I wanted to find the share of Si replaced by C at which Si3Ge5 (P-43m) had a volume per atom of 17.093 Å³, to within 0.400 Å³, and ran PBE calculations in GPAW 26.7.0 to find it. Only the settings 0, 33.3, 66.7 and 100 % were available for runs, so I could not check anything in between.

Starting at 33.3 %, I got 19.784 Å³. This was too high. With only one result I could not tell which way to move, so the second run was at 100 %, giving 14.861 Å³. The last two runs, joined by a straight line, pointed to about 70 %. The closest setting I could use was 66.7 %, and it gave 17.224 Å³. That was within the tolerance of the target, so the search stopped there.